At which biaxial strain in the (0001) plane does the volume per atom of Au5Pd3Sn8 (P-3m1) come to 21.21 Å³, within 0.03 Å³? This is determined here by calculations with PBEsol, carried out in VASP. Runs can be performed at -1.5, -0.75, 0, +0.75 and +1.5 %, and at no settings in between.

A first calculation at +0.75 % returns 21.44 Å³. At this point the result is too high. It is known that stretching a crystal usually gives it more volume. This points the search toward 0 %, where the value is 21.28 Å³. Moving on in the same direction, the next run at -0.75 % yields 21.13 Å³, as the previous step was not large enough. Both neighbouring settings, -0.75 % and 0 %, miss the tolerance, although the target of 21.21 Å³ lies between their results. The search therefore reports 0 % as the closest, with 21.28 Å³. Interpolating linearly between the two results gives an estimate of about -0.35 %.